The target is a volume per atom of 8.57 Å³ for BN (P6_3/mmc), within 0.01 Å³. The setting to vary is biaxial strain in the (0001) plane. Each run uses LDA in ABINIT 10.8.3. The settings at which a calculation may be performed are restricted to -1.5, -1, -0.5 and 0 %.

The first result is 8.75 Å³. It comes from the run at 0 %. So far the result was too high. It is known that stretching a crystal usually gives it more volume. That pointed to -1 % as the next setting. The run gave 8.57 Å³. The target is met within the tolerance. That ends the search after two runs.